For SnPb3S4 (Cmmm), the aim is a lattice parameter b of 11.672 Å, within 0.020 Å. The question is what pressure gets there, and PET-OMat-S calculations in UPET 0.3.1 answer it. Not every setting is open to calculation. Runs can be carried out at 0, 1.5, 3, 4.5 and 6 GPa only.

A first calculation is made at 1.5 GPa. It returns 11.826 Å.

It is well established that pressure usually shortens the lattice parameters. Given that the current value is too high, 4.5 GPa is the natural next choice, and it yields 11.636 Å.

One result at 1.5 GPa is on one side of the target, one at 4.5 GPa on the other. A run at 3 GPa in between gives 11.729 Å.

Neither 3 GPa nor 4.5 GPa lands within the tolerance, although these neighbouring settings give results on either side of 11.672 Å. The nearer one is 4.5 GPa, with 11.636 Å. Interpolating in a straight line, the target would be reached at about 3.9 GPa.

All the runs mentioned so far appear in the table below, listed in the order in which they were made.

```
pressure (GPa)   b (Å)
1.5             11.826
4.5             11.636
3               11.729
```